For ZrTiNbN3 (I4mm), where does the density hit 6.79 g/cm³, to within 0.01 g/cm³, as we vary the biaxial strain in the (001) plane? We find out with PET-OMat-S in UPET 0.3.1. What we have to work with is a fixed set of settings, namely -1, -0.5, 0, +0.5 and +1 %.

First we try −1 %. That gives 6.95 g/cm³. What we have so far is too high. Physics helps here: stretching a crystal usually lowers its density. Following that, the next setting is −0.5 %, and it gives 6.90 g/cm³. Following a straight line through the last two results lands us near +0.60 %. Running at the closest setting, +0.5 %, we get 6.81 g/cm³. The last step helped but fell short, so the next run is at +1 %, further along. It gives 6.76 g/cm³. Neither neighbouring setting does the job. The result for +0.5 % and the one for +1 % bracket the target of 6.79 g/cm³, but both are outside the tolerance, so the search stops without a match. The nearer one is +0.5 %, at 6.81 g/cm³, and interpolating linearly between them puts the target at about +0.70 %.

The following table lists each of these runs, from the first one to the last.

| strain (%) | density (g/cm³) |
|---|---|
| −1 | 6.95 |
| −0.5 | 6.90 |
| 0.5 | 6.81 |
| 1 | 6.76 |